**Candidates among point defects in crystals that contain cadmium for a set substitution energy**

r2SCAN calculations in the unnamed plane-wave code are run on 8 point defects in crystals that contain cadmium, one at a time, until one shows a substitution energy of 1.257 eV within 0.100 eV.

From earlier calculations, the candidates have the following changes in volume per atom:

| candidate | crystal structure | defect | change in volume (%) |
|---|---|---|---|
| CdSnO3 | Pnma | Bi-doped, cell of 40 atoms | 2.08 |
| CdCuAgSnSe4 | I-4 | S-doped, cell of 40 atoms | -0.73 |
| BeCdSn2As4 | I-42m | Li-doped, cell of 40 atoms | 1.27 |
| ZnCdSeS | R3m | B-doped, cell of 32 atoms | 2.60 |
| CdCuAgSiTe4 | I-4 | Au-doped, cell of 40 atoms | -0.94 |
| CdHg2Se2S | Cmc2_1 | Te-doped, cell of 36 atoms | 1.86 |
| MgCd5Te6 | P3m1 | Zn-doped, cell of 36 atoms | -1.16 |
| ZnCdO2 | P-4m2 | Mg-doped, cell of 32 atoms | 0.03 |

In earlier results on point defects in crystals that contain cadmium, the substitution energy was mostly higher for those with a larger change in volume per atom. This trend guides the choice.

The first calculation, for Mg-doped ZnCdO2, gives a substitution energy of -2.468 eV. The result lies below the target. A crystal with a larger change in volume per atom comes next, Bi-doped CdSnO3 (2.08 %), and gives 3.133 eV. By a linear estimate, the target corresponds to a change in volume per atom of about 1.39 %. The next candidate is Li-doped BeCdSn2As4, nearest at 1.27 %, which gives 0.395 eV. The last two results, joined by a straight line, point to a change in volume per atom of roughly 1.53 %. Among those left, Te-doped CdHg2Se2S is closest at 1.86 %, and its result is 0.456 eV. The search ends without a match. Based on the results so far and the rule guiding the search, the wanted crystal should have a change in volume per atom between 1.86 % and 2.08 %, but none of the untried candidates falls in that range. The closest result was that of Te-doped CdHg2Se2S, at 0.456 eV.